# Band gap of RbPbCl3 (cubic perovskite) as a function of pressure

This entry tracks a search over pressure for RbPbCl3 (cubic perovskite). The target is a band gap of 2.51 eV within 0.02 eV, and each run uses HSE06@PBE in GPAW 26.7.0. The geometries used here come from an earlier relaxation with r2SCAN. We can run at 0, 0.5, 1 and 2 GPa, with nothing in between.

Run 1, at 1 GPa, comes out at 2.42 eV. Below target so far. To find out which way to go, the next run is at 0.5 GPa and gives 2.52 eV. Close enough to 2.51 eV. Done after two runs.